Screening crystals of space group Im-3m for a target Young's modulus

We ask which of 9 crystals of space group Im-3m has a Young's modulus of 256.89 GPa, within 8.00 GPa, and calculate the Young's modulus one candidate at a time with PBE in the unnamed plane-wave code.

Previous calculations supply the formation energy for each candidate, listed here.

```
candidate,formation energy (eV/atom)
La4MgZn3,-0.244
Y3Mg4Sc,-0.076
YSc3Cu4,-0.253
Ta4Co7Ge6,-0.278
Al3GaCo4,-0.511
W3MoO12,-2.061
Y3ScHg4,-0.489
Y3ScAu4,-0.843
AlFe3Co4,-0.192
```

Earlier work on crystals of space group Im-3m shows the Young's modulus mostly falling as the formation energy rises, so candidates with a higher formation energy are expected to have a lower Young's modulus. Our first calculation, on La4MgZn3, returns 59.20 GPa. Since the value lies below the target, we choose a lower formation energy and calculate W3MoO12 (-2.061 eV/atom), which gives 313.33 GPa. The result exceeds the target. We therefore pick Al3GaCo4, whose formation energy is higher at -0.511 eV/atom, and obtain 256.08 GPa. The search therefore ends with this crystal after three runs.